This search goes through 13 crystals that contain indium one at a time, calculating the band gap with HSE06@PBE in GPAW 26.7.0, until one reaches 3.05 eV within 0.10 eV. The geometries used here come from an earlier relaxation with r2SCAN.

Each candidate's mean atomic mass is already on hand and is given in the table below.

```
candidate          mean atomic mass (u)
GaInS3 (R3c)                         56
In4Br3Cl (Cm)                        92
InTlS2 (I222)                        96
ZnIn4CdS8 (F-43m)                    64
Ga2InBP4 (P3m1)                      49
Zn2GaIn3O8 (R-3m)                    48
Li3InF6 (Fm-3m)                      25
In4AsP3 (Pm)                         78
AgInTe2 (I-42d)                     119
LaInO3 (Pnma)                        60
In2HgTe4 (I-4)                      134
Al2InAs3 (Imm2)                      66
Al3InN4 (Cm)                         31
```

Previous results suggest that, for crystals that contain indium, the band gap is mostly smaller where the mean atomic mass is higher. Candidates are picked with this in mind.

We begin with In4Br3Cl. Its band gap is calculated as 1.53 eV. That is too low, so a crystal with a lower mean atomic mass is next: ZnIn4CdS8, whose mean atomic mass is 64 u. It gives 2.07 eV. Since that is too low, Zn2GaIn3O8 is run next for its lower mean atomic mass (48 u). It gives 2.99 eV. That matches the target of 3.05 eV. Search closed after three runs.